Setting the mean nearest-neighbour distance of GaInO3 (P6_3/mmc) by variation of pressure

Calculations with PBEsol, performed in VASP, were used to establish at which pressure the mean nearest-neighbour distance of GaInO3 (P6_3/mmc) came to 1.9768 Å within a tolerance of 0.0020 Å. No settings other than 0, 1.5, 3 and 6 GPa could be used for the runs.

The first run, at 0 GPa, gave 1.9920 Å. The current value was too high, and because pressure usually brings the atoms closer together, the search turned to the side this implied. At 3 GPa the result was 1.9815 Å. The direction of the last step was correct, but the target had not yet been reached. A run at 6 GPa gave 1.9715 Å. Between the neighbouring settings 3 GPa and 6 GPa the value passed the target of 1.9768 Å, yet both results remained outside the tolerance. Setting 3 GPa gave the closest value, 1.9815 Å, and a straight line through the two results reached the target near 4.4 GPa.

The runs were made in the order shown in the table below.

| pressure (GPa) | mean nearest-neighbour distance (Å) |
|---|---|
| 0 | 1.9920 |
| 3 | 1.9815 |
| 6 | 1.9715 |